### Searching crystals that contain carbon for a wanted product of resistivity and mean free path

Which crystal should we pick? The candidates are 9 crystals that contain carbon. The goal is a product of resistivity and mean free path of 7.8 ×10⁻¹⁶ Ω m², within 0.2 ×10⁻¹⁶ Ω m². We compute the product of resistivity and mean free path of each candidate separately, with PBE in VASP.

Each candidate's Fermi velocity is known from earlier calculations. The table lists them.

\begin{tabular}{lrr}
\hline
candidate & structure & mean Fermi velocity (×10⁵ m/s) \\
\hline
TaMoC2 & P-3m1 & 3.8 \\
TiVC & R3m & 2.7 \\
CrMoC & P3m1 & 4.2 \\
VWCO & R3m & 4.0 \\
HfCrC2 & R-3m & 2.9 \\
TiTaC2 & R-3m & 6.6 \\
TiCrC & P3m1 & 1.8 \\
TiNbCN & R3m & 6.1 \\
TiWC & P3m1 & 2.2 \\
\hline
\end{tabular}

We can use a trend seen in crystals that contain carbon. Those with a higher Fermi velocity mostly have a smaller product of resistivity and mean free path.

Candidate one is HfCrC2, with a result of 10.2 ×10⁻¹⁶ Ω m². Above the target, so the next candidate should have a higher Fermi velocity. TaMoC2, at 3.8 ×10⁵ m/s, gives 9.1 ×10⁻¹⁶ Ω m². Since the value exceeds the target, the next candidate should have a higher Fermi velocity. This is VWCO, at 4.0 ×10⁵ m/s, which yields 10.8 ×10⁻¹⁶ Ω m². VWCO did not behave as the rule of thumb predicts. Its result lies further from the target. So more than the Fermi velocity is at play. On to the next step. Since the value exceeds the target, the next candidate should have a higher Fermi velocity. This is CrMoC, at 4.2 ×10⁵ m/s, which yields 7.7 ×10⁻¹⁶ Ω m². This crystal meets the target, 7.8 ×10⁻¹⁶ Ω m², and we stop after four runs.